This search covers 11 crystals of four elements. The target is a formation energy of -2.70 eV/atom, within 0.10 eV/atom, and each candidate gets its own PBE run in GPAW. Earlier calculations provide the following values of mean nearest-neighbour distance for the candidates.

```
candidate,structure,mean nearest-neighbour distance (Å)
Co2NiSn2S2,C2/m,2.3290
KNaGeF6,F-43m,2.0105
MnFeNi4Pd2,P-4m2,2.5896
Zn8TeSe2S5,Pm,2.3897
AlIn4BiP4,Cm,2.5430
TiWCN,R3m,2.1357
CoRuSiGe,P4mm,2.5002
Cs2LiLaBr6,Fm-3m,3.0528
LiGa2AgSi2,P-3m1,2.5951
LuYAl2O6,P-3m1,1.9495
CaZrGa2Pb2,Amm2,2.9416
```

Earlier results for crystals of four elements show that a larger mean nearest-neighbour distance mostly goes with a higher formation energy. This guides the choice.

1. First candidate: Co2NiSn2S2, with -0.34 eV/atom.
2. The value is above the target. We move to a smaller mean nearest-neighbour distance and try LuYAl2O6 (1.9495 Å), which gives -3.20 eV/atom.
3. A line through the last two points suggests a mean nearest-neighbour distance of roughly 2.0158 Å. Among those left, KNaGeF6 is closest at 2.0105 Å and gives -2.70 eV/atom.

This crystal fits, and the search is done after three runs.